Which of 12 crystals that contain oxygen has a shear modulus of 60.96 GPa within 4.00 GPa? To answer this, the shear modulus was calculated candidate by candidate using PBEsol in GPAW 26.7.0.

Values of the formation energy from earlier calculations are collected below for all candidates.

| candidate | structure | formation energy (eV/atom) |
|---|---|---|
| Mg4SiSnO8 | F-43m | -2.5307 |
| Ba6GeSnO2 | Fm-3m | -1.3847 |
| TiGeO3 | cubic perovskite | -2.0501 |
| Al2Si2O7 | Fd-3m | -2.6650 |
| YScAl2O6 | P4/mmm | -3.0914 |
| AlBO3 | R-3c | -2.7724 |
| ZrPb2O6 | P-3m1 | -1.7052 |
| HfSO | P2_13 | -2.6047 |
| CdSnO3 | R32 | -1.4665 |
| Si2GeSnO8 | P2/m | -2.1578 |
| SiGeSn2O8 | Immm | -1.9177 |
| CuPbO2 | P4/mmm | -0.7330 |

Within crystals that contain oxygen, earlier results link a higher formation energy to a lower shear modulus in most cases. The candidates were chosen on this basis.

For Al2Si2O7, the first candidate, the calculated shear modulus is 100.64 GPa. The value lies above the target. SiGeSn2O8, whose formation energy is higher at -1.9177 eV/atom, was calculated next and gives 114.96 GPa. Contrary to the expected trend, the result for SiGeSn2O8 is further from the target. The formation energy is therefore not all that counts. Further candidates were calculated. Since the value exceeds the target, CuPbO2 was taken next because of its higher formation energy of -0.7330 eV/atom. The result is 49.16 GPa. Since the value falls short of the target, Ba6GeSnO2 was taken next because of its lower formation energy of -1.3847 eV/atom. The result is 27.94 GPa. Ba6GeSnO2 moved the result away from the target. The formation energy thus does not fully govern the outcome, and the search was continued. Since the value falls short of the target, ZrPb2O6 was taken next because of its lower formation energy of -1.7052 eV/atom. The result is 61.22 GPa. With this result within the tolerance, the search is complete. It required five runs.